# HfWSi2O8 (Imm2): locating a target minimum direct gap as a function of biaxial strain in the (001) plane

For HfWSi2O8 (Imm2), the biaxial strain in the (001) plane yielding a minimum direct gap of 0.61 eV to within 0.01 eV is sought. r2SCAN calculations with GPAW 26.7.0 are used for this purpose. Only the settings -1, 0, +1 and +2 % were accessible to the calculations.

At -1 %, a value of 0.76 eV is obtained. The value from the first run at an extreme setting was found to be too high, which left settings on one side only. 0 % was taken next and gave 0.68 eV. A linear estimate from the last two runs places the target near +0.9 %, so the closest available setting, +1 %, is used next and yields 0.61 eV. With this value, the target of 0.61 eV is reached within the tolerance after three runs, and the search was stopped.